### The biaxial strain in the (001) plane at which AuPtGe7Sn (P1) attains a prescribed volume per atom

For AuPtGe7Sn (P1), the biaxial strain in the (001) plane is to be found at which the volume per atom equals 19.164 Å³ within 0.040 Å³. To this end, a series of calculations is performed in CP2K with PBEsol. Runs were possible at -4.5, -3, -1.5 and 0 % only, and the discussion below is confined to these settings.

The search begins at 0 %, where the result is 19.701 Å³.

At -3 %, the calculation gives 19.174 Å³. This setting was selected because the preceding value was too high and because stretching a crystal usually gives it more volume.

This lies within the tolerance, and the search therefore ends after two runs.